The aim here is to find the biaxial strain in the (001) plane at which AlCuSe2 (I-42d) has a band gap of 1.58 eV to within 0.01 eV. We address this with r2SCAN in GPAW. All structures were taken from an earlier relaxation with PBEsol. Runs are available at -1.5, 0, +1.5 and +3 % and at no other settings.

The first run, at +3 %, gives 1.36 eV. Because the first run was already at a limit of the range and came out too low, the remaining choices all fall on one side. 0 % was next in line and produced 1.51 eV. From a straight line through the last pair of results, the target should be reached near -1.4 %. The nearest setting available to us is -1.5 %, and it yields 1.59 eV. This is close enough to 1.58 eV to satisfy the tolerance, and the search stops at this point.

We list the complete sequence of runs below, from first to last.

```json
[
  {"strain (%)": 3, "band gap (eV)": 1.36},
  {"strain (%)": 0, "band gap (eV)": 1.51},
  {"strain (%)": -1.5, "band gap (eV)": 1.59}
]
```